Identifying, among crystals that contain lithium, a crystal with a specified formation energy

The aim here is to identify, among 10 crystals that contain lithium, a crystal whose formation energy equals -3.29 eV/atom within 0.08 eV/atom. Candidates are calculated one after another with PBE in the unnamed plane-wave code. For each candidate, the mean nearest-neighbour distance has been determined in earlier calculations. These values are collected below.

```
candidate   structure  mean nearest-neighbour distance (Å)
Li3SI              R3                                2.537
SrLiSbS3       P2_1/c                                2.583
Li4Mg3Hg        Im-3m                                2.926
Cs2LiMoF6       Fm-3m                                2.316
NaLiSb2Se4       Pmm2                                2.777
Li2TiCoO4          P1                                1.988
Li2TiF6      P4_2/mnm                                1.926
LiInTeO          Pmm2                                2.319
LiOsSn2O6       Fm-3m                                2.085
LiBiO3           R-3c                                1.967
```

In earlier results for crystals that contain lithium, the mean nearest-neighbour distance and the formation energy mostly rise together, those with a larger mean nearest-neighbour distance having a higher formation energy. This serves as a guide to the choice.

The search begins with Cs2LiMoF6, whose formation energy is calculated to be -2.62 eV/atom. Since the value exceeds the target, the next candidate should have a smaller mean nearest-neighbour distance. The choice falls on LiOsSn2O6 (2.085 Å), which gives -1.13 eV/atom. The outcome for LiOsSn2O6 runs against the guiding tendency and takes the value further from the target. The mean nearest-neighbour distance is therefore an imperfect guide, and the search goes on. Since the value exceeds the target, the next candidate should have a smaller mean nearest-neighbour distance. The choice falls on Li2TiF6 (1.926 Å), which gives -3.25 eV/atom. This crystal is therefore the one sought, and the search ends.